This memo records a search for the pressure at which Lu2Si2O7 (C2/m) reaches a density of 6.8 g/cm³, give or take 0.1 g/cm³. All runs use PBEsol in SIESTA. For this check, calculations are possible at 0, 4, 8, 12 and 16 GPa only, and I cannot add intermediate settings.

My first setting was 4 GPa, which gives 6.4 g/cm³.

It is known that pressure raises the density. The value I have is too low, so I stepped to 12 GPa on the appropriate side and obtained 6.8 g/cm³.

The result is within tolerance of the target, so no further runs are needed. Total: two runs.